At which biaxial strain in the (001) plane does NbVO5 (Cm) attain a band gap of 1.727 eV, within 0.006 eV? The question was addressed by a series of PBEsol calculations in VASP 6.6.1. Runs can be carried out at -3.6, -2.4, -1.2 and 0 % and at no other settings.

Starting at 0 % gave 1.604 eV.

A value that was too low was obtained with the first run, which used an extreme setting. Settings on one side only are left to be tried. -1.2 % was run next and yielded 1.678 eV.

Joining the last two results by a straight line puts the target at roughly -2.0 %. At -2.4 %, the nearest available setting, the result was 1.711 eV.

The step was too small. A run further along, at -3.6 %, resulted in 1.730 eV.

The required value of 1.727 eV is reproduced within the tolerance. No further settings were tried.